**Selection of a crystal with a given ionisation energy from films that contain phosphorus**

Among 11 films that contain phosphorus, a crystal with an ionisation energy of 4.97 eV (tolerance 0.03 eV) is sought. Each candidate is calculated separately with PBE in Quantum ESPRESSO 7.5.

For each candidate, the band gap from earlier calculations is as follows.

| candidate | crystal structure | film | band gap (eV) |
|---|---|---|---|
| B4AsPN2(11-20) | R3m | 5.9 Å | 0.85 |
| GaIn2As2P(100) | Imm2 | 8.4 Å | 0.99 |
| Al2InP2N(010) | – | 12 Å, N at the surface | 0.53 |
| Ga4SbAs2P(010) | Cm | 4.1 Å | 1.43 |
| Al2Ga3P5(100) | I-4m2 | 3.9 Å | 2.04 |
| Al4SbAsP2(11-20) | R3m | 10.1 Å | 0.47 |
| AuPS4(100) | I-4 | 6.6 Å | 1.07 |
| GaInP2(11-20) | R3m | 8.1 Å | 1.42 |
| Al6Sb2AsP3(100) | C2 | 18.4 Å | 0.78 |
| In5As2P3(11-20) | R3m | 6.4 Å | 0.66 |
| AlIn3P4(010) | Cm | 8.3 Å | 1.47 |

In earlier results for films that contain phosphorus, crystals with a larger band gap mostly also had a higher ionisation energy, and this is used to direct the search.

The first candidate is AuPS4(100). Its ionisation energy is 6.21 eV. The value is too high. Al4SbAsP2(11-20), with its smaller band gap of 0.47 eV, is calculated next and yields 4.99 eV. The search is complete: the crystal sought has been identified after two runs.